Among 10 films with (110) faces, which one comes to an ionisation energy of 5.03 eV, within 0.10 eV? To find out, HSE06@PBE calculations are run in GPAW 26.7.0, one crystal at a time. These values rest on structures relaxed earlier with PBEsol. The table below collects the band gap for every candidate, as found in earlier calculations.

| candidate | crystal structure | film | band gap (eV) |
|---|---|---|---|
| NaF(110) | rock salt | 6.6 Å | 6.9 |
| GaP(110) | zinc blende | 5.8 Å | 1.0 |
| GeS2(110) | I-42d | 13.8 Å | 3.1 |
| In2SbP(110) | – | 8 Å, Sb at the surface | 1.0 |
| Na2Te(110) | antifluorite | 10.2 Å | 2.9 |
| HgS(110) | – | 12 Å, S at the surface | 1.1 |
| ZnSnP2(110) | I-42d | 4.0 Å | 1.8 |
| SnS2(110) | I-42d | 6.1 Å | 2.0 |
| AlGaInAs3(110) | C222_1 | 11.0 Å | 0.7 |
| Si3Ge2C3(110) | Fmm2 | 9.5 Å | 0.4 |

Among films with (110) faces, a larger band gap has mostly gone with a higher ionisation energy in earlier results. The search uses this to pick candidates.

First calculated: GaP(110), giving 5.81 eV.

Since the value lies above the target, we take Si3Ge2C3(110), whose band gap is smaller at 0.4 eV. Its result is 4.99 eV.

So this crystal meets the target 5.03 eV, and no further candidates need to be checked.